# BN (Fmm2): volume per atom against biaxial strain in the (010) plane

Which biaxial strain in the (010) plane gives BN (Fmm2) a volume per atom of 9.407 Å³, within 0.030 Å³? This is found by calculation, with GFN1-xTB in tblite. No setting other than -1.5, -0.75, 0, +0.75 and +1.5 % can be run.

Starting at +1.5 %, the value comes out at 9.535 Å³.

+0.75 % is tried next because the value so far is too high and stretching a crystal usually gives it more volume. The result is 9.420 Å³.

That is within the tolerance, so the search ends here.